## Determination of the thickness of a film with (10-10) faces at which Sr2MgH6 (P-3m1) attains a prescribed minimum direct gap

The question addressed here is which thickness of a film with (10-10) faces yields a minimum direct gap of 1.24 eV for Sr2MgH6 (P-3m1), within 0.02 eV. It is answered by PBEsol calculations in GPAW. The settings accessible to the calculations are restricted to 4.7, 9.4, 14.1 and 18.7 Å.

The search is started at 9.4 Å, which yields 1.55 eV. The result exceeds the target. The direction of change cannot be inferred from one run alone, so a second run is made at 14.1 Å. It gives 1.62 eV. The previous step went in the wrong direction, so the next calculation is performed at 4.7 Å, on the other side, and gives 1.23 eV. Since the deviation from 1.24 eV is within the tolerance, this setting was accepted and the search was terminated after three runs.